The biaxial strain in the (100) plane at which the density of states near the Fermi level of Ti2PtIrSi4 (Pm) reaches 0.384 states/eV per atom, within 0.005 states/eV per atom, was determined by calculations with PBE in CP2K. The calculations were done on structures that had previously been relaxed with LDA. The answer has to be looked for among -3, -1.5, 0, +1.5 and +3 %, since runs are possible at these settings only.

First, a run at -3 % was made, giving 0.372 states/eV per atom. Since the first run already used an extreme setting and its value came out too low, the search could only continue in one direction. The next run was made at 0 %, which gave 0.431 states/eV per atom. The results at -3 % and 0 % lie on either side of the target. A run at -1.5 %, in between, gave 0.398 states/eV per atom. The search ended without a suitable setting. The results for -3 % and -1.5 %, which are neighbours among the available settings, enclose the target of 0.384 states/eV per atom, yet both lie outside the tolerance. -3 % comes closest, at 0.372 states/eV per atom, and linear interpolation between the two gives about -2.3 % for the target.